## Finding the right net spin moment per atom among crystals that contain chromium

Task: among 11 crystals that contain chromium, find one with a net spin moment per atom of 1.119 μB to within 0.040 μB. Candidates are calculated one after another with PBE in VASP. Below is the mean nearest-neighbour distance per candidate, as found in earlier calculations.

| candidate | structure | mean nearest-neighbour distance (Å) |
|---|---|---|
| MnCrO4 | Cmmm | 1.90 |
| La2CrFeO6 | P4/mmm | 2.09 |
| MnCrSO | Pm | 2.04 |
| LuCrFeO4 | R3m | 2.02 |
| CrCuAsCl | R3m | 2.38 |
| CrCuAsBr | R3m | 2.41 |
| YCrO4 | I4_1/a | 1.83 |
| CrSb | P6_3/mmc | 2.69 |
| Li2MnCr3O8 | P6_3mc | 1.91 |
| Cr3MoO8 | Cmmm | 1.93 |
| Cr2AsP | P-6m2 | 2.44 |

Earlier work on crystals that contain chromium suggests a rule of thumb: where the mean nearest-neighbour distance is larger, the net spin moment per atom is mostly larger too. We follow it here. We started with MnCrSO. Its net spin moment per atom comes out at 0.022 μB. That falls short. Trying a larger mean nearest-neighbour distance with CrSb (2.69 Å) gives 1.530 μB. From a straight line through the last two results, we'd want a mean nearest-neighbour distance near 2.51 Å. Cr2AsP comes nearest (2.44 Å) and gives 1.097 μB. This is the crystal we were looking for, found after three runs.